I searched 12 crystals of three elements for a band gap of 3.80 eV, allowing 0.20 eV. The calculations were made with PBE0 in VASP 6.6.1, one candidate after another. Before these calculations, the structures were relaxed with PBE. For all candidates the mean atomic mass was already available, as follows:

```
candidate	structure	mean atomic mass (u)
Hf3SnO8	P-4m2	65.2
Mn3CdSe4	P3m1	74.1
LuIn3O6	R3	61.5
Hg2TeS	P-4m2	140.2
NbAg3S4	P-43m	68.1
In2PN	P-4m2	68.7
Ga2SbAs	P-4m2	84.0
NbVS5	Pmn2_1	43.4
ZrTiO4	P2_1/m	33.8
Cd5Te3Se2	I-4m2	110.3
GaInO3	R3c	46.5
ZrPtSn	half-Heusler	135.0
```

To choose the next candidate, I relied on earlier results for crystals of three elements: those with a higher mean atomic mass mostly show a smaller band gap.

The search began with Ga2SbAs, which gave 1.01 eV. Since this falls short of the target, I turned to a crystal with a lower mean atomic mass, namely ZrTiO4 (33.8 u), and obtained 5.16 eV. A straight line through the last two results puts the target at a mean atomic mass of about 50.3 u. Of the candidates left, GaInO3 comes nearest, at 46.5 u, and it gave 3.78 eV. The search can stop here, as this crystal matches the target value, 3.80 eV.